### Search for a prescribed density among crystals that contain platinum

PBEsol calculations in Quantum ESPRESSO 7.5, one candidate at a time, are used to find which of 13 crystals that contain platinum reaches a density of 10.3 g/cm³ within 0.3 g/cm³.

Known values of mean atomic mass for all candidates are given below.

| candidate | mean atomic mass (u) |
|---|---|
| PtW2Si5 (P4/mmm) | 88 |
| Li2PtH6 (Fm-3m) | 24 |
| CuPt (I4_1/amd) | 129 |
| MgPtSb (half-Heusler) | 114 |
| NiPt2Te3 (C2/m) | 139 |
| NiPtSi3 (P3m1) | 68 |
| TiPtGe (half-Heusler) | 105 |
| AlCuPt2 (P4/mmm) | 120 |
| NiPtRu2 (P3m1) | 114 |
| FeNi2Pt (Pmmm) | 92 |
| NiPtSi (Amm2) | 94 |
| MnPtSi (half-Heusler) | 93 |
| CuPtSn2 (P-3m1) | 124 |

Earlier results show that crystals that contain platinum with a higher mean atomic mass mostly have a higher density. The selection follows this trend. NiPtSi3 is tried first, with a density of 7.9 g/cm³. Too low. A higher mean atomic mass is needed, so FeNi2Pt (mean atomic mass 92 u) is calculated, giving 12.8 g/cm³. Joining the last two results by a straight line gives a mean atomic mass of about 80 u for the target. PtW2Si5, with 88 u, is nearest and gives 10.4 g/cm³. This crystal is the one sought, and the search ends.